Finding the biaxial strain in its plane that gives ZrHf2S6 (single layer) its desired ionisation energy

At which biaxial strain in its plane does the ionisation energy of ZrHf2S6 (single layer) reach 6.298 eV, within 0.008 eV? Calculations with PBE in Quantum ESPRESSO are used to answer this question. All structures entered the calculations already relaxed, the relaxation having been done with PBEsol. Within this study, a crystal can be computed at -0.75, 0, +0.75 and +1.5 % only.

The first run, at 0 %, gives 6.354 eV. This is too high, and a single run does not show which way to go, so a second run is made at +1.5 %. It gives 6.463 eV. The two latest results, joined by a straight line, suggest about -0.77 %. At -0.75 %, the closest available value, the calculation gives 6.293 eV. With this result inside the tolerance, the search is complete after three runs.

The runs described above are gathered here in a single table, arranged in the order of their execution.

```
strain (%)	ionisation energy (eV)
0	6.354
1.5	6.463
-0.75	6.293
```